## Finding the biaxial strain in the (0001) plane at which ZrTiPb2O6 (R3m) reaches a target strain normal to the plane

For ZrTiPb2O6 (R3m), which biaxial strain in the (0001) plane brings the strain normal to the plane to 0.326 %, within 0.070 %? We calculate it with r2SCAN, using VASP 6.6.1. The settings we can actually compute are -1, -0.5, +0.5 and +1 %, and no others.

Starting from −1 %, we obtain 0.736 %. We are too high at the moment. We know that a crystal that is stretched in a plane usually gets thinner across it. That points to −0.5 %, which gives 0.359 %. That lands within the tolerance around the target 0.326 %, and we stop.